The objective was a Fermi velocity of 3.555 ×10⁵ m/s (tolerance 0.010 ×10⁵ m/s) for Pt3Sn (Cu3Au type), adjusted through the pressure. Runs were done in VASP 6.6.1 with SCAN. Runs were possible only at 0, 3, 6, 9 and 12 GPa.

The search started at 0 GPa, which gave 3.370 ×10⁵ m/s. The initial setting was at one end of the range, and the result was too low. All remaining candidates lay on one side of it. The next run used 3 GPa and gave 3.420 ×10⁵ m/s.

A linear estimate from the last two results put the target at about 11.1 GPa. The run was made at 12 GPa, the closest setting, and gave 3.561 ×10⁵ m/s. The tolerance was met, and the search ended here.